Among 12 films that contain magnesium, we look for one whose band gap is 2.218 eV, give or take 0.100 eV, using PBE in VASP to calculate one candidate after another.

Earlier calculations supply one number per candidate, the mean nearest-neighbour distance:

\begin{tabular}{lrrr}
\hline
candidate & crystal structure & film & mean nearest-neighbour distance (Å) \\
\hline
Mg3Te2S(10-10) & – & 12 Å, S at the surface & 2.61 \\
BaMg2P2(11-20) & P-3m1 & 6.6 Å & 2.69 \\
Mg6Si5Pb4(110) & – & 11 Å, Pb at the surface & 2.75 \\
Li2Mg2Sc(110) & – & 9 Å, Sc at the surface & 2.95 \\
MgCdSeS(11-20) & P3m1 & 4.2 Å & 2.45 \\
Mg2TeS(010) & Cm & 6.5 Å & 2.51 \\
Mg5ZnO6(100) & C2/m & 6.4 Å & 2.11 \\
MgAu(110) & CsCl type & 4.7 Å & 2.80 \\
Mg4ZnO5(001) & Immm & 15.1 Å & 2.08 \\
MgZnSe2(10-10) & P6\_3mc & 3.6 Å & 2.43 \\
MgCdO2(110) & P4/mmm & 4.6 Å & 2.16 \\
Mg4PBr5(10-10) & P-62m & 13.6 Å & 2.55 \\
\hline
\end{tabular}

A pattern from earlier results for films that contain magnesium helps here: those whose mean nearest-neighbour distance is larger mostly have a band gap that is smaller. We begin with Mg2TeS(010). Its band gap comes out as 2.436 eV. That is too high, so the next candidate should have a larger mean nearest-neighbour distance: Mg4PBr5(10-10), at 2.55 Å. It gives 2.198 eV. That matches the target of 2.218 eV within the tolerance, so the search ends with this crystal.